This entry determines, by calculations with PBEsol in VASP, the share of F replaced by Br that brings the longitudinal speed of sound of NaF (rock salt) to 5.8 km/s within 0.1 km/s. The settings open to calculation are restricted to 0, 25, 50, 75 and 100 %.

The search begins at 100 %, which gives 3.4 km/s. The search began at the end of the range. That first value was too low. So the remaining settings all lie on one side. Next comes 50 %, which gives 4.1 km/s. The change was in the right direction but too small, and 25 %, further along, is tried next, giving 4.6 km/s. Since the last step helped but fell short, the setting is taken further, to 0 %, where the result is 5.7 km/s. This falls within the tolerance of the target, so the search ends.

The following table gives every run, in the sequence in which it was performed.

| share replaced (%) | longitudinal speed of sound (km/s) |
|---|---|
| 100 | 3.4 |
| 50 | 4.1 |
| 25 | 4.6 |
| 0 | 5.7 |